# A screen of crystals of the NiAs type that contain rhodium for a chosen lattice parameter a

We sought, among 10 crystals of the NiAs type that contain rhodium, one with a lattice parameter a of 2.89 Å, within 0.06 Å. The lattice parameter a was calculated for one candidate at a time, using PET-OMat-S in UPET.

For every candidate, the mean atomic mass is available beforehand, as listed below.

```
candidate  mean atomic mass (u)
AlRh                       64.9
RhAs                       88.9
RhPb                      155.1
RhTe                      115.3
RhB                        56.9
RhGe                       87.8
RhSn                      110.8
CuRh                       83.2
CoRh                       80.9
RhBi                      155.9
```

Earlier results for crystals of the NiAs type that contain rhodium show that those with a higher mean atomic mass mostly have a larger lattice parameter a, and this trend guided the choice of candidates.

We began with RhSn, whose lattice parameter a comes out as 3.98 Å. Next, AlRh was chosen for its lower mean atomic mass of 64.9 u, since the previous value was too high. It yields 2.88 Å. With this result within the tolerance, the crystal meets the target of 2.89 Å, and no further candidates were examined.